### Finding the share of C replaced by P that gives TiSiC2 (R3m) a chosen lattice parameter a

For TiSiC2 (R3m) we are looking for the share of C replaced by P that gives a lattice parameter a of 3.17 Å, with a tolerance of 0.01 Å. The calculations use PBEsol in VASP. The list of possible settings is short: 0, 3.85, 7.14 and 12.5 %. Nothing outside that list can be run.

The first run is at 3.85 %, and it gives 3.19 Å.

The value is above the target, and one point doesn't show us the direction. A second run at 7.14 % gives 3.21 Å.

From the last two runs, a linear estimate says about 0.6 %. We go to 0 %, as close as we can get, and the result is 3.17 Å.

Close enough, so no further runs are needed.

To keep track, this is the full list of runs, in the order they were done.

| share replaced (%) | a (Å) |
|---|---|
| 3.85 | 3.19 |
| 7.14 | 3.21 |
| 0 | 3.17 |